Task: find which of 11 crystals that contain lead has an elastic constant C11 of 70 GPa, within 10 GPa. Elastic constant C11 is calculated one candidate at a time with SevenNet-0 in SevenNet 0.13.0. Earlier calculations give the formation energy for each candidate:

```
candidate,formation energy (eV/atom)
SrHf2PbO6 (P4/mmm),-2.99
Li2MgPbP2O8 (P-3),-2.35
BaPbBr2F2 (R-3m),-2.17
PtPb2 (P31m),-0.17
SiPbO4 (F-43m),-1.59
Sr2TiPbO6 (Fm-3m),-2.40
Ti3SnPb2O9 (P-3m1),-2.29
TaNbPb2O6 (P4/mmm),-2.02
Sr2HfPbO6 (P4/mmm),-2.52
CaNb2PbO6 (P4/mmm),-2.34
Ba2Nb3PbO9 (P4/mmm),-2.53
```

Earlier results for crystals that contain lead mostly pair a higher formation energy with a lower elastic constant C11. The next candidate is chosen on that basis. The first candidate is TaNbPb2O6, with an elastic constant C11 of 306 GPa. To bring the value down, PtPb2 (formation energy −0.17 eV/atom, so higher) is tried: 61 GPa. This is close enough to 70 GPa. The crystal sought has been found after two runs.